I searched for the biaxial strain in the (001) plane that gives HfTiO4 (Pmn2_1) a volume per atom of 18.68 Å³, accepting a deviation of 0.01 Å³. All runs used PBEsol with VASP 6.6.1. Calculations can only be run at the following settings: 0, +0.75, +1.5 and +2.25 %.

At 0 %, the calculation gives 18.53 Å³. Because stretching a crystal usually gives it more volume, and the current value is too low, the appropriate next step is +1.5 %. The run there gives 18.63 Å³. A straight line through the last two runs reaches the target at about +2.25 %. The nearest available setting is +2.25 %, which gave 18.68 Å³. That is close enough to the target of 18.68 Å³, and the search concludes after three runs.